# A wanted band gap for CaF2 (fluorite) by adjusting the strain along [001] under uniaxial stress

Sought: the strain along [001] under uniaxial stress that brings the band gap of CaF2 (fluorite) to 7.270 eV, within 0.005 eV. Each run uses PBEsol+D3(BJ) in Quantum ESPRESSO. Runs are restricted to 0, +0.5, +1 and +1.5 %, and the search is confined to these settings.

First, 0 %: the run gives 7.365 eV. The first run used the setting at one end of the range, and its result was too high. Only settings on one side remain, so the next run used +1 %, which gave 7.304 eV. A linear estimate puts the target at roughly +1.56 %, so the next run is at +1.5 %, the closest setting. It gives 7.271 eV. That result is within the tolerance, and the search stops after three runs.